### Which of the crystals of four elements has the minimum direct gap we need

Here is the search for a minimum direct gap of 1.981 eV, within 0.100 eV, among 12 crystals of four elements. The minimum direct gap was calculated for one candidate at a time, with HSE03 in VASP. These calculations start from structures relaxed earlier with PBE.

The mean atomic mass of every candidate is already known and is listed below.

```
candidate           mean atomic mass (u)
Ga2InAs2P (P3m1)                      73
GaInAsP (Pmm2)                        73
SrMg2FeH8 (P-3m1)                     17
YAgSO (I-4m2)                         61
CaMoGeO6 (P312)                       34
La2ScAlO6 (P4/mmm)                    45
Y2HfGeO7 (Cm)                         49
Zn3Sn2PbP6 (P-4m2)                    69
Pb4Te2SeS (P2/m)                     149
MgCd2Se2S (Imm2)                      73
Na4SiCO6 (C2)                         19
ScGa2InO6 (R3)                        40
```

Earlier results for crystals of four elements show that those with a higher mean atomic mass mostly have a smaller minimum direct gap, and I used that to guide the choice.

1. I started with Na4SiCO6, which came out at 4.362 eV.
2. With the result too high, I turned to Zn3Sn2PbP6, which has a higher mean atomic mass (69 u), and obtained 0.689 eV.
3. A linear estimate based on the last two runs points to a mean atomic mass of about 51 u, so I took Y2HfGeO7, whose mean atomic mass of 49 u is the nearest remaining. It gave 5.672 eV.
4. Going by a straight line through the last two results, the target should lie at a mean atomic mass near 64 u. I chose YAgSO (61 u), the closest of those not yet tried, and got 2.071 eV.

So this is the crystal in question, and the search ended after four runs.